Among 9 films with (001) faces, one with an ionisation energy of 7.500 eV ± 0.200 eV is sought. Each candidate is calculated in turn, using HSE06 in VASP. All crystal structures come from a prior relaxation with PBE. The band gap of each candidate is known from earlier calculations:

| candidate | crystal structure | film | band gap (eV) |
|---|---|---|---|
| ScN(001) | rock salt | 13.6 Å | 0.98 |
| NaLuO2(001) | I4_1/amd | 7.5 Å | 4.05 |
| AlPO4(001) | P2_1 | 4.5 Å | 7.31 |
| SiO2(001) | P4_12_12 | 7.1 Å | 5.26 |
| Ge(001) | diamond | 11.5 Å, H-capped | 1.52 |
| SnSe(001) | rock salt | 12.1 Å | 0.85 |
| BiF3(001) | Pnma | 7.6 Å | 5.73 |
| CdSbS2Cl(001) | Pnma | 6.4 Å | 2.03 |
| Cs2CdF4(001) | I4/mmm | 7.4 Å | 5.74 |

Among films with (001) faces, a larger band gap mostly goes with a higher ionisation energy, according to earlier results. The search uses this. Starting with ScN(001), the calculation gives 4.059 eV. Below target. SiO2(001), whose band gap is larger at 5.26 eV, gives 9.336 eV. The last two results, joined by a straight line, place the target near a band gap of 3.77 eV. NaLuO2(001), with 4.05 eV, is closest of those left. Result: 5.401 eV. Outcome: no match. Expected band gap: 4.05 eV to 5.26 eV, based on results to date and the rule guiding the search. Untried candidates in this interval: none. Closest: SiO2(001), at 9.336 eV. Total: three runs.